In this example we ask at which share of Ga replaced by Al the formation energy of Ga5In3As8 (Amm2) reaches -0.3228 eV/atom, within 0.0050 eV/atom. We answer the question with calculations using LDA in GPAW 26.7.0. The calculations can be carried out only at the following settings: 0, 20, 60, 80 and 100 %.

We begin at 20 % and obtain -0.2805 eV/atom. The result exceeds the target. With only one point, the right direction is unknown, so a second calculation follows at 0 %. It gives -0.2601 eV/atom. The last two runs define a straight line, which crosses the target at approximately 61 %. At the nearest available setting, 60 %, we obtain -0.3221 eV/atom. The value agrees with the target of -0.3228 eV/atom within the tolerance, which concludes the search after three runs.